### Finding a target estimated Vickers hardness among crystals of space group Pmm2 that contain phosphorus

Which of 10 crystals of space group Pmm2 that contain phosphorus has an estimated Vickers hardness of 5.70 GPa, within 0.07 GPa? The estimated Vickers hardness is calculated for one candidate at a time, with PBE in VASP.

For each candidate, the bulk modulus has already been calculated. These values are collected in the following table.

<table>
<tr><th>candidate</th><th>bulk modulus (GPa)</th></tr>
<tr><td>Al4As3P</td><td>71.00</td></tr>
<tr><td>Al4SbAs2P</td><td>65.00</td></tr>
<tr><td>Al3InAs3P</td><td>65.58</td></tr>
<tr><td>AlGaIn2P4</td><td>68.82</td></tr>
<tr><td>Al3InSbAs2P</td><td>60.24</td></tr>
<tr><td>AlInAsP</td><td>63.72</td></tr>
<tr><td>GaInSbP</td><td>50.45</td></tr>
<tr><td>AlGaPN</td><td>112.50</td></tr>
<tr><td>AlGaSbP</td><td>59.78</td></tr>
<tr><td>Al5GaAsP5</td><td>79.13</td></tr>
</table>

Since earlier results for crystals of space group Pmm2 that contain phosphorus show that a higher bulk modulus mostly comes with a higher estimated Vickers hardness, the candidates are chosen with this in mind.

1. The first candidate is Al5GaAsP5, and its estimated Vickers hardness comes out as 7.03 GPa.
2. This is too high, so a crystal with a lower bulk modulus is chosen next: AlInAsP, with a bulk modulus of 63.72 GPa. It gives 5.26 GPa.
3. A straight line through the last two results puts the target at a bulk modulus of about 67.55 GPa. Of the remaining candidates, AlGaIn2P4 comes nearest (68.82 GPa), and it gives 5.84 GPa.
4. According to a straight line through the last two points, the target lies at a bulk modulus of about 67.59 GPa. The remaining candidate closest to this is Al3InAs3P (65.58 GPa), giving 5.65 GPa.

This agrees with the target of 5.70 GPa within the tolerance, which identifies the crystal sought after four runs.